We search 11 crystals that contain calcium for a mean nearest-neighbour distance of 1.9932 Å within 0.0400 Å, calculating each candidate separately with PBEsol in VASP 6.6.1.

We already know the mean atomic mass of every candidate, as the following table shows.

```
candidate     structure  mean atomic mass (u)
Ca4Zr3HfTe12        P-1                 107.2
CaCuAs            P-62m                  59.5
Ca5Bi3         P6_3/mcm                 103.4
BaCaTi2O6          Amm2                  36.9
CaLiAlF6          P-31c                  20.9
CaW6O18          P6/mmm                  57.2
CaHfCd4Sb4         P2/m                 115.5
CaPbF6            Fm-3m                  45.2
Ca2MnCoO6        P4/mmm                  29.0
Ca4SbAsSe          P3m1                  62.3
BaCaPd4Sb4       I4/mmm                 109.0
```

Among crystals that contain calcium, a higher mean atomic mass mostly goes with a larger mean nearest-neighbour distance, according to earlier results. The search uses this to pick candidates. The first candidate is CaCuAs, with a mean nearest-neighbour distance of 2.7039 Å. The result exceeds the target. We pick CaLiAlF6, with a lower mean atomic mass of 20.9 u, and obtain 1.8880 Å. A linear estimate from the last two results places the target near a mean atomic mass of 25.9 u. The closest remaining candidate is Ca2MnCoO6, at 29.0 u, which yields 1.9980 Å. The result falls within the tolerance of the target, so this crystal is the one sought, found after three runs.